The electron affinity of 13 films that contain phosphorus is calculated one by one with PBE0@PBE (GPAW) until one reaches 3.2 eV within 0.1 eV. Crystal structures were relaxed with PBEsol before these calculations.

From earlier calculations, band gap is already available for each candidate:

| candidate | crystal structure | film | band gap (eV) |
|---|---|---|---|
| AlP(110) | zinc blende | 17.4 Å | 2.5 |
| InBSbP(11-20) | P3m1 | 5.8 Å | 1.4 |
| ZnGeP2(110) | I-42d | 7.7 Å | 2.0 |
| Li4PCl(11-20) | R-3m | 4.2 Å | 3.1 |
| AlIn2SbP2(100) | Imm2 | 10.5 Å | 2.0 |
| Cd2PI(11-20) | P3m1 | 6.5 Å | 3.0 |
| Ga3AsP2(010) | Cm | 5.8 Å | 1.6 |
| YPO4(100) | – | 10 Å, O at the surface | 7.6 |
| Mg2PCl(11-20) | P-6m2 | 9.0 Å | 3.4 |
| GaInP2(110) | Pmn2_1 | 7.1 Å | 2.2 |
| ZnSnP2(110) | I-42d | 8.0 Å | 2.0 |
| GaP(10-10) | wurtzite | 10.0 Å | 2.8 |
| Al2GaIn3As3P3(010) | Cm | 12.3 Å | 2.4 |

Previous results for films that contain phosphorus: larger band gap, mostly smaller electron affinity. Used to order the candidates. Run 1, Al2GaIn3As3P3(010): electron affinity 3.5 eV. Above target. The next candidate, GaP(10-10), has a larger band gap of 2.8 eV and returns 3.2 eV. This crystal fits. No further candidates checked.